At which pressure does the lattice parameter c of Zr3HfS8 (I-42m) reach 12.76 Å, within 0.01 Å? Calculations with GFN1-xTB in tblite answer this. Runs can only be done at 0, 0.5, 1 and 1.5 GPa. Nothing in between is available.

Starting at 0 GPa, the calculation returns 12.88 Å. We know that pressure usually shortens the lattice parameters. With the value so far too high, the next setting to try is 0.5 GPa. It gives 12.82 Å. The linear estimate from the last two runs puts the target near 1.00 GPa. We run at 1 GPa, the closest setting, and obtain 12.77 Å. That is close enough to the target of 12.76 Å, so the search stops here after three runs.